Biaxial strain in the (001) plane and the mean nearest-neighbour distance of SrCa2F6 (I4/mmm)

The target was a mean nearest-neighbour distance of 2.3582 Å, within 0.0020 Å, for SrCa2F6 (I4/mmm), to be reached by choosing the biaxial strain in the (001) plane. The calculations were done with r2SCAN+D3(BJ) in the unnamed code. Runs were possible only at -2, -1, 0, +1 and +2 %.

A first run was made at 0 %, giving 2.3801 Å. The last value was too high. The next setting, -2 %, was taken from the side indicated by the fact that stretching a crystal usually moves its atoms apart, and the run gave 2.3575 Å.

The result matched the target of 2.3582 Å within the tolerance, and no further runs were made. By interpolation between the runs, the value would be exactly 2.3582 Å at about -1.94 %.